The question for LiLaTiO4 (P4/nmm) is which biaxial strain in the (001) plane gives a volume per atom of 12.48 Å³ within 0.01 Å³. Runs with PBE in the unnamed plane-wave code settle it. The setting can take the values -2.25, -1.5, -0.75 and 0 %, and runs at intermediate settings are not possible.

A first run at 0 % yields 12.51 Å³. The value so far is too high. Since stretching a crystal usually gives it more volume, the next run moves to -1.5 %. It gives 12.43 Å³.

From the last two runs, a linear estimate gives -0.56 %. At -0.75 %, the closest available setting, the result is 12.48 Å³. The result is close enough to 12.48 Å³, and no further runs are needed.